This section searches 14 arsenic-doped crystals for a gap between filled and empty levels of 0.938 eV within 0.080 eV. Each candidate is calculated in turn with HSE06 in the unnamed plane-wave code.

For each candidate, the change in volume per atom is already known from earlier calculations:

```json
[
  {"candidate": "Ag2HgGeTe3S", "crystal structure": "Cm", "defect": "As-doped, cell of 32 atoms", "change in volume (%)": -0.501},
  {"candidate": "Ba3ZnN2O", "crystal structure": "P4/mmm", "defect": "As-doped, cell of 28 atoms", "change in volume (%)": 5.146},
  {"candidate": "Ga2S3", "crystal structure": "Cc", "defect": "As-doped, cell of 40 atoms", "change in volume (%)": 1.120},
  {"candidate": "Cu3PSe4", "crystal structure": "I-42m", "defect": "As-doped, cell of 32 atoms", "change in volume (%)": 1.014},
  {"candidate": "ZrSiO4", "crystal structure": "I4_1/amd", "defect": "As-doped, cell of 48 atoms", "change in volume (%)": 3.562},
  {"candidate": "ZnAl2O4", "crystal structure": "spinel", "defect": "As-doped, cell of 28 atoms", "change in volume (%)": 3.436},
  {"candidate": "AlSiP3", "crystal structure": "Pnma", "defect": "As-doped, cell of 40 atoms", "change in volume (%)": 0.472},
  {"candidate": "AlAgO2", "crystal structure": "P6_3/mmc", "defect": "As-doped, cell of 32 atoms", "change in volume (%)": 3.646},
  {"candidate": "Si6Ge3Sn", "crystal structure": "Imm2", "defect": "As-doped, cell of 30 atoms", "change in volume (%)": 0.176},
  {"candidate": "AlAgTe2", "crystal structure": "I-42d", "defect": "As-doped, cell of 32 atoms", "change in volume (%)": -1.488},
  {"candidate": "Al6Ge5", "crystal structure": "R-3c", "defect": "As-doped, cell of 66 atoms", "change in volume (%)": -0.006},
  {"candidate": "Mg3Pb4Se4S3", "crystal structure": "R3m", "defect": "As-doped, cell of 42 atoms", "change in volume (%)": -0.495},
  {"candidate": "ZnCd6Se3S4", "crystal structure": "R3m", "defect": "As-doped, cell of 42 atoms", "change in volume (%)": 0.579},
  {"candidate": "BiVO4", "crystal structure": "I4_1/a", "defect": "As-doped, cell of 24 atoms", "change in volume (%)": 3.509}
]
```

The choice follows a trend from earlier results for arsenic-doped crystals: where the change in volume per atom is larger, the gap between filled and empty levels is mostly larger as well.

For the first candidate, As-doped AlAgO2, the calculation yields 1.103 eV.

Since the result is too high, the next candidate has a smaller change in volume per atom. We choose As-doped ZnAl2O4 (3.436 %) and obtain 1.843 eV.

The rule of thumb fails for As-doped ZnAl2O4, whose result moves away from the target. Other factors besides the change in volume per atom play a part. We continue with As-doped Ga2S3, whose change in volume per atom is smaller at 1.120 %, because the last result is too high. This yields 1.200 eV.

The last two results, joined by a straight line, point to a change in volume per atom of about 0.176 %. Among the candidates left, As-doped Si6Ge3Sn with 0.176 % is nearest, and its result is 0.000 eV.

A linear estimate from the last two results places the target near a change in volume per atom of 0.914 %. The nearest remaining candidate is As-doped Cu3PSe4 (1.014 %), which yields 0.887 eV.

This crystal is the one the search looks for, so it ends here.